Out of 12 films that contain tellurium, which one has an ionisation energy of 5.6 eV, within 0.1 eV? We calculate ionisation energy one candidate at a time with LDA in Quantum ESPRESSO.

Earlier calculations give us the band gap for each candidate, listed here:

| candidate | crystal structure | film | band gap (eV) |
|---|---|---|---|
| Hg2TeSe(11-20) | P3m1 | 8.8 Å | 0.711 |
| Cd2TeSe(11-20) | P3m1 | 6.6 Å | 1.635 |
| ZnHgTeSe(11-20) | R3m | 4.2 Å | 1.719 |
| ZnCd2Te2S(010) | Imm2 | 8.6 Å | 0.874 |
| BaCuTeF(100) | P4/nmm | 4.3 Å | 0.809 |
| ZnHg4Te5(100) | Imm2 | 4.5 Å | 1.398 |
| Y2Ni2SiTe(11-20) | R3m | 8.6 Å | 0.173 |
| Zn3Hg2Te4Se(010) | Imm2 | 8.7 Å | 0.783 |
| ZnTe(110) | zinc blende | 12.7 Å | 1.694 |
| Zr2TeSO2(100) | P2_1 | 11.6 Å | 0.951 |
| CdTe(110) | zinc blende | 11.4 Å | 1.225 |
| MgCdTe2(11-20) | P3m1 | 6.8 Å | 2.116 |

Here's a helpful pattern: among films that contain tellurium, the band gap and the ionisation energy tend to rise together. A larger band gap mostly means a higher ionisation energy.

The first candidate is ZnHg4Te5(100), which gives 5.2 eV.

Since the result is below the target, we pick ZnHgTeSe(11-20) with its larger band gap of 1.719 eV. That gives 5.6 eV.

ZnHgTeSe(11-20) works, with 5.6 eV. We needed two runs to find it.